**Finding the right change in volume per atom among point defects in crystals that contain selenium**

This section looks for a crystal among 12 point defects in crystals that contain selenium whose change in volume per atom is -1.83 %, give or take 0.20 %. Candidates are calculated one by one with r2SCAN+D3(BJ) in the unnamed code.

Each candidate's distance to the site's neighbours has been calculated before, and the values are gathered here.

<table>
<tr><th>candidate</th><th>crystal structure</th><th>defect</th><th>mean distance to neighbours (Å)</th></tr>
<tr><td>Bi3Se4</td><td>R-3m</td><td>S-doped, cell of 28 atoms</td><td>3.019</td></tr>
<tr><td>PtSe2</td><td>CdI2 type</td><td>Ge-doped, cell of 27 atoms</td><td>2.549</td></tr>
<tr><td>W4Se7S</td><td>Pm</td><td>I-doped, cell of 24 atoms</td><td>2.789</td></tr>
<tr><td>WTeSe</td><td>P-6m2</td><td>Bi-doped, cell of 24 atoms</td><td>3.026</td></tr>
<tr><td>AuSe</td><td>C2/m</td><td>P-doped, cell of 24 atoms</td><td>2.362</td></tr>
<tr><td>InSe</td><td>R3m</td><td>B-doped, cell of 28 atoms</td><td>2.231</td></tr>
<tr><td>W2Mo3Se7S3</td><td>Cm</td><td>P-doped, cell of 30 atoms</td><td>2.411</td></tr>
<tr><td>HfSn2SeS5</td><td>P3m1</td><td>Cl-doped, cell of 36 atoms</td><td>2.737</td></tr>
<tr><td>TiPt3Se7S</td><td>Pm</td><td>P-doped, cell of 24 atoms</td><td>2.361</td></tr>
<tr><td>W2Se3S</td><td>P3m1</td><td>N-doped, cell of 24 atoms</td><td>2.004</td></tr>
<tr><td>TaMo3Se2S6</td><td>Pm</td><td>N-doped, cell of 24 atoms</td><td>1.992</td></tr>
<tr><td>GaInTeSe</td><td>R3m</td><td>11.1% Si</td><td>2.620</td></tr>
</table>

Looking at earlier results for point defects in crystals that contain selenium, a larger distance to the site's neighbours usually comes with a larger change in volume per atom. The search makes use of this.

1. Starting with P-doped AuSe, the calculation gives -1.48 %.
2. Too high, so a smaller distance to the site's neighbours is called for. The next choice is B-doped InSe, at 2.231 Å, and it yields -1.94 %.

It therefore matches the target of -1.83 %, and the search is complete.